## Finding the pressure that gives ZnS (wurtzite) a target volume per atom

The question here is at which pressure the volume per atom of ZnS (wurtzite) reaches 18.347 Å³, within 0.100 Å³. We answer it with PBEsol calculations in Quantum ESPRESSO. You can choose from 0, 4, 8 and 16 GPa. Other settings cannot be run.

The first run, at 0 GPa, gives 19.172 Å³. The current result is too high. It is known that pressure lowers the volume per atom, so the search continues with 8 GPa. This gives 17.663 Å³. Going by a straight line through the two latest results, the target should be at roughly 4.4 GPa. So we take 4 GPa, the nearest available, and obtain 18.324 Å³. That is close enough to 18.347 Å³, and the search ends after three runs.